Using UPET 0.3.1 with PET-OMat-S, the shear modulus is calculated for one candidate at a time, to find which of 12 crystals that contain titanium has a value of 49.86 GPa, within 4.00 GPa.

The following table shows the formation energy of the candidates, which is known from earlier calculations.

| candidate | structure | formation energy (eV/atom) |
|---|---|---|
| ZrHf3Ti2N6 | C2/m | -1.782 |
| Ti2VCN2 | I4mm | -1.257 |
| Hf2Ti3W3Si8 | Pmm2 | -0.292 |
| Ti3Co3Si2Ge | P-62m | -0.712 |
| TiTaRe2 | P4mm | -0.225 |
| CaTiB4C4 | P4/m | -0.240 |
| ZrTi2CN2 | P3m1 | -1.465 |
| Y3Ti5CdSi6 | P31m | -0.379 |
| TiCo6Si2Ge4 | P-6m2 | -0.385 |
| TiTa8AlC6 | P-6m2 | -0.580 |
| HfTiNbWN4 | P2/m | -1.111 |
| TiNi2PdSi8 | Cmmm | -0.259 |

Earlier results for crystals that contain titanium show that those with a higher formation energy mostly have a lower value of the shear modulus. This was used to guide the choice of candidates.

1. The search starts with Ti3Co3Si2Ge, which gives 86.69 GPa.
2. The value is too high. The next choice is therefore TiNi2PdSi8, which has a higher formation energy of -0.259 eV/atom, and its result is 52.27 GPa.

This result is close enough to the target of 49.86 GPa, so the search ends with this crystal after two runs.